We look for the pressure at which AlBN2 (Pmm2) has a lattice parameter b of 5.9723 Å. A difference of 0.0300 Å is allowed. The runs use r2SCAN+rVV10 in the unnamed plane-wave code. The choice is limited to 0, 1.5, 3, 4.5 and 6 GPa. A run at a setting in between is not possible.

The first setting is 0 GPa. It gives 6.2907 Å. So far the result is too high. Because pressure usually shortens the lattice parameters, the next setting is 3 GPa. It gives 5.9119 Å. The target lies between the results at 0 GPa and 3 GPa. So we try 1.5 GPa, which lies between them. It gives 6.0726 Å. The search ends without a match. The settings 1.5 GPa and 3 GPa are next to each other, and 5.9723 Å lies between their results. Both miss the tolerance. 3 GPa comes closest, at 5.9119 Å. Linear interpolation between the two gives about 2.4 GPa.

The following table collects the runs described above. The first run made is at the top.

```
pressure (GPa)   b (Å)
0               6.2907
3               5.9119
1.5             6.0726
```